We look for a crystal among 10 crystals of space group C2/m that contain indium with a mean nearest-neighbour distance of 2.80 Å. A result within 0.04 Å counts. Each candidate is calculated on its own with LDA in VASP. Below is the known mean atomic mass for each candidate.

```
candidate   mean atomic mass (u)
Al5In2                        52
ScInBN3                       35
InNiPt2                      141
Lu3In2N5                      82
Y6GaInN8                      52
AlInO3                        38
Lu3In2P5                      91
In2Ge2O7                      44
La2Sc2InN5                    55
Lu3In2As5                    113
```

I used a trend from earlier results for crystals of space group C2/m that contain indium. In these, a higher mean atomic mass mostly comes with a larger mean nearest-neighbour distance.

1. For La2Sc2InN5, the first candidate, we get 2.29 Å.
2. That value is too low. We move to a higher mean atomic mass and take Lu3In2P5, whose mean atomic mass is 91 u. The result is 2.70 Å.
3. Since the result is too low, we look for a higher mean atomic mass. Lu3In2As5 has 113 u. Its result is 2.78 Å.

That matches the target of 2.80 Å within the tolerance. The search ends with this crystal.